Goal: among 10 crystals that contain arsenic, find one with a maximum zone-centre phonon frequency without LO shift of 408.8 cm⁻¹ within 4.0 cm⁻¹. Each candidate is calculated in turn with GFN1-xTB using tblite 0.8.0. The mean nearest-neighbour distance of each candidate is known from earlier calculations, as listed below.

| candidate | mean nearest-neighbour distance (Å) |
|---|---|
| Al2GaAs3 (P3m1) | 2.429 |
| Ga4InAs5 (Imm2) | 2.483 |
| AlGa4As4N (R3m) | 2.335 |
| Al2In5As3P4 (R3m) | 2.511 |
| B3AsN2 (C2/m) | 1.570 |
| Al6GaSbAs6 (Cm) | 2.423 |
| Al3SbAsP3 (Pmm2) | 2.408 |
| In5As3P2 (Cm) | 2.598 |
| Al5SbAs3P (R3m) | 2.407 |
| In4As3P (Pmm2) | 2.606 |

Guiding the choice is a trend from earlier results for crystals that contain arsenic: those with a larger mean nearest-neighbour distance mostly have a lower maximum zone-centre phonon frequency without LO shift.

A first calculation, for B3AsN2, returns 1273.6 cm⁻¹.

Since the result exceeds the target, Al2GaAs3 follows, with a larger mean nearest-neighbour distance of 2.429 Å, and yields 348.5 cm⁻¹.

Linear estimate: a mean nearest-neighbour distance near 2.373 Å. The closest remaining candidate is Al5SbAs3P at 2.407 Å, which yields 409.5 cm⁻¹.

This is the crystal that was looked for. It meets 408.8 cm⁻¹, and the search needed three runs.